Among 10 sheets that contain molybdenum, an electron affinity of 3.93 eV (tolerance 0.05 eV) is sought. Each candidate is calculated in turn with PBE+D3(BJ) using GPAW.

Previously calculated mean nearest-neighbour distance for each candidate:

```
candidate                     form  mean nearest-neighbour distance (Å)
MoTe2                 single layer                                 2.71
CrMoGe2Te6            single layer                                 2.60
MoSe2                     2 layers                                 2.53
WMoO4                     3 layers                                 2.03
Mo2SeS3               single layer                                 2.42
MoS2        turned 180°, S over Mo                                 2.40
WMoTe4                single layer                                 2.73
WMoSe2S2                  2 layers                                 2.45
CdMoTeO6                  2 layers                                 1.87
W2MoSe2S4             single layer                                 2.43
```

Trend from earlier results, limited to sheets that contain molybdenum: larger mean nearest-neighbour distance, mostly smaller electron affinity. Candidates are picked accordingly.

The search starts with MoS2, which gives 4.24 eV. The value is above the target, so MoSe2 comes next. Its mean nearest-neighbour distance, 2.53 Å, is larger, and its result is 3.96 eV. This is the crystal that was looked for, after two runs.